Which biaxial strain in the (110) plane gives BaSrZr2O6 (P4/mmm) a volume per atom of 14.56 Å³? We accept any result within 0.02 Å³. To find out, we run PBE calculations in VASP 6.6.1. Keep in mind that only a few settings are available. They are -2.4, -1.6, -0.8 and 0 %.

The first run is at 0 %. It gives 14.87 Å³. The current value is too high. Here the physics helps, since stretching a crystal usually gives it more volume. The next setting is therefore -0.8 %. It gives 14.72 Å³. A straight line through the two latest points crosses the target at roughly -1.65 %. So we go to -1.6 %, the nearest setting. This gives 14.56 Å³. We have hit the target within the tolerance. The search is over.